This search asks which biaxial strain in the (111) plane gives AlN (rock salt) an in-plane stress of 11.095 GPa, within 1.000 GPa. The calculations are done with PBE+D2 in Quantum ESPRESSO 7.5. Runs can be done at -1.6, -0.8, +0.8 and +1.6 %, but not at any setting in between or beyond.

The first run, at -1.6 %, gives -12.118 GPa.

So far the value is too low. Since more stretching needs more tensile stress, the next setting to try is +0.8 %, which gives 5.433 GPa.

A linear estimate from the last two runs points to about +1.57 %. We use +1.6 %, the nearest setting we can run, and obtain 10.478 GPa.

This result is close enough, so no further runs are needed.

For reference, here are all the runs in the order they were carried out.

| strain (%) | in-plane stress (GPa) |
|---|---|
| -1.6 | -12.118 |
| 0.8 | 5.433 |
| 1.6 | 10.478 |